We now use the unnamed code and PBE to find out at what biaxial strain in the (001) plane the volume per atom of BaSrZr2O6 (Pmm2) comes to 14.72 Å³, allowing a tolerance of 0.03 Å³. Only the following settings are available for the runs: -1.5, -0.75, 0, +0.75 and +1.5 %.

At 0 %, the first run comes out at 14.84 Å³. With the value currently too high, we can use the fact that stretching a crystal usually gives it more volume. This points us to -1.5 %, which gives 14.61 Å³. Using a linear estimate based on the last two runs, the target should lie at about -0.78 %. We try -0.75 %, the nearest available setting, which gives 14.71 Å³. This is near enough to 14.72 Å³, so we stop after three runs.